This workflow searches for the pressure that brings the lattice parameter a of Ba3Mg2Bi3 (P-4m2) to 4.76 Å (tolerance 0.01 Å). Each run is a PET-OMat-S calculation in UPET 0.3.1. The workflow supports runs at the following settings only: 0, 1.5, 3, 4.5 and 6 GPa.

The first run, at 0 GPa, gives 4.96 Å. At this point the result is too high. It is known that pressure usually shortens the lattice parameters, so the search moves to 1.5 GPa, obtaining 4.88 Å. The change was in the right direction but too small, so we go further, to 4.5 GPa, which yields 4.78 Å. This moves towards the target without reaching it. Continuing in the same direction, 6 GPa gives 4.76 Å. This meets the target of 4.76 Å within the tolerance, which concludes the search.